GaInO3 (R-3): adjusting the pressure to set the volume per atom

The task is to find the pressure that gives GaInO3 (R-3) a volume per atom of 11.40 Å³ within 0.04 Å³. Each run is a PBEsol calculation in SIESTA. We can run the calculations at 0, 4, 8 and 16 GPa and at no other setting.

At 8 GPa, the first calculation gives 10.95 Å³. So far the value is too low. The next setting follows from the fact that pressure lowers the volume per atom, which points to 4 GPa. Its result is 11.16 Å³. Linearly, the last two runs point to about -0.6 GPa. The nearest setting is 0 GPa, and the calculation there gives 11.40 Å³. That result is within the tolerance of the target, which ends the search.